To locate the pressure that brings the volume per atom of AlPb2BiO6 (Fm-3m) to 12.2 Å³ (tolerance 0.1 Å³), we carried out a series of PBEsol calculations with VASP. Calculations are available only at the following settings: 0, 4, 8 and 12 GPa.

The search started at 0 GPa with a result of 12.7 Å³.

It is known that pressure lowers the volume per atom. As the value so far was too high, the search moved to 8 GPa, where the result was 12.2 Å³. With the target of 12.2 Å³ reproduced within the tolerance, the search is complete.